Adjustment of biaxial strain in the (001) plane to set the in-plane stress of ZrHfO4 (P2_1/m)

The biaxial strain in the (001) plane is sought at which ZrHfO4 (P2_1/m) has an in-plane stress of 2.6 GPa, with a tolerance of 0.6 GPa. Calculations with PBEsol in VASP decide the question. Calculations are available only at the following settings: -2, -1, +1 and +2 %.

The first run, at +2 %, gives 5.3 GPa.

It is known that more stretching needs more tensile stress. With the present value too high, the next run uses +1 % and gives 2.9 GPa. The tolerance is met, and no further runs are needed. The search took two runs.